### Search over pressure for a chosen entropy at 298 K of ZrN (rock salt)

The target is an entropy at 298 K of 19.26 J/(K·mol of atoms) for ZrN (rock salt), with a tolerance of 0.06 J/(K·mol of atoms). The setting varied is the pressure. Each run uses PET-OMAD-S in UPET. Calculations are available only at 0, 2.5, 5 and 10 GPa.

A first calculation at 5 GPa yields 18.72 J/(K·mol of atoms). This value is too low. One run does not show which way to go. A second run is therefore made at 2.5 GPa. It gives 19.00 J/(K·mol of atoms). The last two runs define a straight line. It meets the target at about 0.2 GPa. The next run is at 0 GPa, the nearest available setting, and gives 19.30 J/(K·mol of atoms). This is within the tolerance. The search ends here.